Matching a target density among crystals that contain oxygen

Which of 12 crystals that contain oxygen has a density of 6.1 g/cm³, within 0.2 g/cm³? The density is calculated with r2SCAN in the unnamed code, one candidate at a time. For every candidate the mean atomic mass is known in advance. It is given in the table below.

| candidate | structure | mean atomic mass (u) |
|---|---|---|
| Cd2P2O7 | C2/m | 36.25 |
| K3NaSe2O8 | P-3m1 | 30.44 |
| ZrHfTi2O8 | P2 | 41.12 |
| GaInCu2O4 | P-3m1 | 46.95 |
| VO2 | Pnma | 27.65 |
| MgSc2GeO6 | P2_1/c | 28.28 |
| Si3GeO8 | P1 | 23.74 |
| SiO2 | Pna2_1 | 20.03 |
| Ba2NbBiO6 | P4/mmm | 67.25 |
| Sr3Cu2PbO6 | C2 | 57.76 |
| SrCa3Nb2O9 | P-3m1 | 35.84 |
| WMoO6 | Pmma | 46.97 |

Among crystals that contain oxygen, a higher mean atomic mass has mostly gone with a higher density in earlier results. The search uses this to pick candidates. First calculated: SrCa3Nb2O9, giving 4.0 g/cm³. The result is too low. We move to a crystal with a higher mean atomic mass, Sr3Cu2PbO6 (57.76 u), which gives 6.6 g/cm³. The result is too high. We move to a crystal with a lower mean atomic mass, WMoO6 (46.97 u), which gives 5.7 g/cm³. No crystal was found. Over three runs, the results narrowed the expected mean atomic mass to the range from 46.97 u to 57.76 u, and the rule used for the search points to the same range. None of the remaining candidates has a mean atomic mass there. WMoO6 came closest, with 5.7 g/cm³.